### Sn (diamond): finding the pressure that gives a target elastic constant C12

The aim is to find the pressure at which the elastic constant C12 of Sn (diamond) reaches 59 GPa, within 1 GPa. Calculations with PBEsol in Quantum ESPRESSO are used to answer this. Runs can be performed at 0, 2, 4 and 6 GPa, and at no settings in between.

Starting from 0 GPa, the first result is 32 GPa.

The opening run sat at one end of the available settings, and the value it produced was too low. The remaining candidates all lie on one side, so 4 GPa comes next. Its result is 50 GPa.

From the last two runs, a linear estimate puts the target at about 6.0 GPa. The closest setting available is 6 GPa, and there the result is 59 GPa.

Since this falls within the tolerance, the search is finished.